The question was which of 11 crystals of space group I-4m2 had a minimum optical phonon frequency of 256.44 cm⁻¹, within 9.00 cm⁻¹. The minimum optical phonon frequency was calculated for one candidate at a time with PBEsol in Quantum ESPRESSO 7.5.

The following table gives the known mean atomic mass of each candidate.

```
candidate   mean atomic mass (u)
BeCd2Te2Se                    95
In3SbAs2                     103
Zn2Cd3TeS4                    72
ZnCd2S3                       64
MgHg2Te3                     135
AlB2SbP2                      39
Ga3SbAs2                      80
Al3SbAs2                      59
Al2BN3                        18
TiSiO4                        23
Al2GaAs2P                     51
```

For crystals of space group I-4m2, earlier results indicated that the minimum optical phonon frequency was mostly lower where the mean atomic mass was higher. This rule guided the search. TiSiO4 was calculated first. Its minimum optical phonon frequency was 246.69 cm⁻¹. Since the value fell short of the target, the next candidate was Al2BN3, with a lower mean atomic mass of 18 u. Its result was 260.13 cm⁻¹. With this result the crystal sought was found, and no further candidates were calculated.